The search covers 13 crystals of four elements for an effective hole mass of 1.478 mₑ ± 0.100 mₑ. Each candidate is calculated separately with PBE in CP2K 2026.2. The calculations used structures previously relaxed with r2SCAN.

For each candidate, the band gap is available from earlier calculations. The values are as follows.

```
candidate,structure,band gap (eV)
LuHf2TaO8,I-4,3.9
Mg2GeSnO6,Cc,2.2
ZrHf2TiO8,Cm,2.9
Si2GeSnS8,P3,0.8
Al2InAs2P,I-4m2,1.2
SiGe2SnO8,Pm,1.7
CaCdC2O6,P2_1/c,3.9
Ba2ZrTiO6,Fm-3m,2.3
Cd4Te2SeS,Pm,0.6
GaB5Sb2As4,Cm,0.4
TaNb2AsO10,Amm2,3.0
Ba2NbBiO6,I4/m,2.2
Hf2SiGeO8,Imm2,2.5
```

For crystals of four elements, earlier results link a larger band gap to a larger effective hole mass in most cases. This trend guides which candidate comes next.

Candidate one, Cd4Te2SeS, yields 0.183 mₑ. To raise the value, SiGe2SnO8 (band gap 1.7 eV, so larger) is tried: 1.428 mₑ. With this result inside the tolerance, this crystal is the answer. The search ends.